# Target lattice parameter a of La2TiFeO6 (P4/mmm): search over the pressure

This search seeks the pressure for which the lattice parameter a of La2TiFeO6 (P4/mmm) equals 5.5929 Å within 0.0030 Å. All runs are PBE calculations in Quantum ESPRESSO. Only the settings 0, 1.5, 3 and 6 GPa are available for calculation.

The first run, at 6 GPa, gives 5.5295 Å. The last result was too low. The relevant physical fact is that pressure usually shortens the lattice parameters. Accordingly, 1.5 GPa was chosen next. This run gave 5.5759 Å. Drawing a straight line through the last two runs gives about -0.1 GPa. At 0 GPa, the nearest available setting, the result is 5.5938 Å. The target is met within the tolerance. The search ends with this run.